# Candidates among crystals of space group I-4m2 with a prescribed minimum direct gap

Among 13 crystals of space group I-4m2, a crystal with a minimum direct gap of 4.2 eV, within 0.1 eV, is sought. Calculations with LAK in VASP are carried out for one candidate after another. The following table lists the candidates together with their formation energy, taken from earlier calculations.

```
candidate   formation energy (eV/atom)
Zn3SeS2                         −1.042
Ga2InB2P5                       −0.206
Al5AsP4                         −0.721
Si5Sn                            0.123
Hf2SiSnO8                       −3.100
Ga2InB2As5                      −0.063
Ga2InB2N5                       −0.345
In5AsP4                         −0.464
Hf2SiGeO8                       −3.241
AlIn2As3                        −0.480
Al5As4P                         −0.615
Si3Ge5Sn2                        0.101
In3As2P                         −0.455
```

For crystals of space group I-4m2, earlier results indicate that the minimum direct gap mostly falls as the formation energy rises. Candidates were therefore chosen on this basis. The first candidate is In5AsP4, and its minimum direct gap comes out as 1.1 eV. With the result too low, Hf2SiSnO8 is taken next, as its formation energy of −3.100 eV/atom is lower. It gives 4.3 eV. The search ends with Hf2SiSnO8, which gives 4.3 eV. Two runs were needed.